Which of the films with (11-20) faces has the wanted band gap

Among 11 films with (11-20) faces, we look for a band gap of 4.718 eV within 0.200 eV. Candidates are run one after another, with r2SCAN+D3(BJ)-ATM in the unnamed plane-wave code. Earlier calculations give the mean nearest-neighbour distance of each candidate. They are listed below.

```
candidate          crystal structure    film  mean nearest-neighbour distance (Å)
LiTaO3(11-20)                    R3c   5.2 Å                                 1.86
GaIn4P5(11-20)                   R3m   6.1 Å                                 2.47
AlInSbAs(11-20)                 P3m1  15.3 Å                                 2.54
KCaCO3F(11-20)                 P-6m2  12.9 Å                                 1.76
Bi(11-20)                       R-3m  13.8 Å                                 3.02
SrTa2O6(11-20)                 P-31m  10.6 Å                                 1.97
RbBrO3(11-20)                    R3m   6.1 Å                                 1.90
CuScO2(11-20)                   R-3m   8.0 Å                                 1.87
Al3InBAs5(11-20)                 R3m   5.9 Å                                 2.31
Zr2AuIrSn2(11-20)                R3m  11.3 Å                                 2.69
LaAlO3(11-20)                   R-3c  10.7 Å                                 1.97
```

Earlier results show a trend for films with (11-20) faces. A larger mean nearest-neighbour distance usually comes with a smaller band gap. We choose candidates with this in mind. The search begins with Zr2AuIrSn2(11-20). The result is 0.000 eV. That falls short. A smaller mean nearest-neighbour distance should help, so we take KCaCO3F(11-20) with 1.76 Å. It yields 4.702 eV. KCaCO3F(11-20) reaches 4.702 eV and meets the target. In all, two runs were needed.